Using r2SCAN in VASP, we searched for the share of Sn replaced by Pb at which the gap between filled and empty levels of SiSn (P-6m2) came to 0.22 eV, within 0.02 eV. We were able to run the calculations at 0, 5.56, 12.5 and 25 % and at no other settings.

A first run was made at 25 %. It gave 0.04 eV. With the first result too low at the outermost setting, only one direction was left to search. I then ran 12.5 %, and it gave 0.05 eV. Moving in the same direction, the next run was made at 5.56 %, further on than before. It gave 0.21 eV. This was within the tolerance of the target, so the search ended.